Using VASP with PBEsol, we determine the share of Cl replaced by Br at which the band gap of Cs2NaLaCl6 (Fm-3m) comes to 4.66 eV, allowing a tolerance of 0.04 eV. Runs are limited to 0, 33.3, 66.7, 83.3 and 100 %, and no intermediate settings are available.

At 83.3 %, the starting point, the result is 4.26 eV. This is too low, and a single run does not show which way to go, so a second run is made at 33.3 %. It gives 4.67 eV. With this, the target of 4.66 eV is met within the tolerance, and the search stops here.